### A target minimum direct gap among crystals that contain oxygen

Out of 13 crystals that contain oxygen, we want the one with a minimum direct gap of 1.9 eV, within 0.2 eV. Candidates are calculated in turn with PBE+D3(BJ), using SIESTA 5.4.2.

Earlier calculations provide the volume per atom for every candidate, listed in the following table.

```
candidate     structure  volume per atom (Å³)
Cs3CuO         P6_3/mmc                 37.12
MgZn2SnO4          C2/m                 11.82
LaLuO3             P3m1                 14.62
AgBiO2             R-3m                 18.89
CaGeO3             R-3c                 14.56
Li2O       antifluorite                  8.01
MgZnGe2O6            R3                 10.18
ZnO           rock salt                  9.90
Mg2SiO4          spinel                  9.53
Al2O3              R-3c                  8.65
AlInCu2O4         P-3m1                 12.02
Ag2CO3         P6_3/mmc                 13.67
Ga3InO6              R3                 10.78
```

For crystals that contain oxygen, earlier results point to a pattern: when the volume per atom is larger, the minimum direct gap is mostly smaller. We choose candidates with that in mind. The first calculation, for CaGeO3, gives a minimum direct gap of 2.8 eV. Too high. We move to a larger volume per atom and take AgBiO2, with 18.89 Å³, which gives 2.0 eV. That is close enough to 1.9 eV. This crystal is the answer, and the search took two runs.